We have 13 films with (10-10) faces and want one whose density of states near the Fermi level is 1.6 states/eV per atom, give or take 0.1 states/eV per atom. We calculate the density of states near the Fermi level for one candidate after another with r2SCAN in the unnamed code. We know the mean nearest-neighbour distance of every candidate from earlier calculations. The table shows them.

```
candidate,crystal structure,film,mean nearest-neighbour distance (Å)
Zn2Ag(10-10),P6_3/mmc,8.8 Å,2.5722
NbSiC2(10-10),P6_3mc,8.2 Å,1.9082
HfGaNi(10-10),P-62m,5.9 Å,2.5219
Al5W(10-10),P6_322,4.3 Å,2.6097
Fe2Co3Ge(10-10),P-3m1,6.9 Å,2.3914
Hf2AlN(10-10),P6_3/mmc,13.7 Å,2.3751
Ni2Cu7(10-10),P-31m,15.0 Å,2.4550
Ba2Sr7(10-10),P-3m1,11.6 Å,4.1158
Ti2CN(10-10),R-3m,3.5 Å,1.9817
CaLi2(10-10),P6_3/mmc,10.6 Å,3.2193
Li2Ga4PtRh(10-10),R-3m,6.3 Å,2.5557
Mn2ZnO6(10-10),P-31m,12.4 Å,1.7704
CuAuGeSn(10-10),–,"7 Å, Ge at the surface",2.5578
```

For films with (10-10) faces, earlier results tell us something useful: when the mean nearest-neighbour distance is larger, the density of states near the Fermi level is mostly higher too. So we let the mean nearest-neighbour distance steer the search.

1. We start with Mn2ZnO6(10-10), and its density of states near the Fermi level comes out at 0.3 states/eV per atom.
2. Too low. We move to a larger mean nearest-neighbour distance and take Ba2Sr7(10-10), whose mean nearest-neighbour distance is 4.1158 Å. It gives 1.7 states/eV per atom.

That matches what we want, so this crystal is our answer.